Finding the strain along [001] under uniaxial stress that gives Ni3Sb2PCl (C2) the wanted volume per atom

Task: find the strain along [001] under uniaxial stress at which the volume per atom of Ni3Sb2PCl (C2) reaches 16.467 Å³, within 0.009 Å³. We answer this with PBEsol calculations in the unnamed code. Pick the setting from this list: -3, -2, -1 and 0 %. Other values cannot be run.

The first run is at 0 %. It gives 16.533 Å³. The value so far is too high. Since stretching a crystal usually gives it more volume, we move to −2 %. It gives 16.438 Å³.

A linear estimate from the last two runs gives about −1.4 %. The nearest setting available is −1 %. There we get 16.484 Å³. We stop here. The target of 16.467 Å³ lies between the values from −2 % and −1 %, and no setting lies between them. Both values are outside the tolerance. −1 % comes closest with 16.484 Å³. Interpolation gives an estimate of about −1.4 %.